At which biaxial strain in the (11-20) plane does the mean nearest-neighbour distance of SiGe2Pb (P3m1) come to 2.5053 Å, within 0.0020 Å? Calculations with PBE in CP2K answer the question. A run is possible at -3, -2, -1 and 0 %, and at no setting in between or beyond.

We start at 0 % and obtain 2.5461 Å. The value so far is too high. Since stretching a crystal usually moves its atoms apart, the search moves to −2 %, which gives 2.5183 Å. From a linear estimate through the last two points, the target lies near −2.9 %. We take −3 %, the nearest setting, and get 2.5054 Å. This lies within the tolerance, so the search stops.